Search over strain along [0001] under uniaxial stress for the volume per atom of YSc2InN4 (R-3m)

Search over strain along [0001] under uniaxial stress for YSc2InN4 (R-3m). Target volume per atom: 12.22 Å³ ± 0.01 Å³. Method PBEsol, program VASP. The grid of settings is fixed at -3.6, -2.4, -1.2 and 0 %, so every run has to use one of these.

The starting run, at -2.4 %, yields 12.13 Å³. Current result: too low. Because stretching a crystal usually gives it more volume, -1.2 % is the setting to try next. The run gives 12.22 Å³. The target is met within tolerance after two runs. No further runs.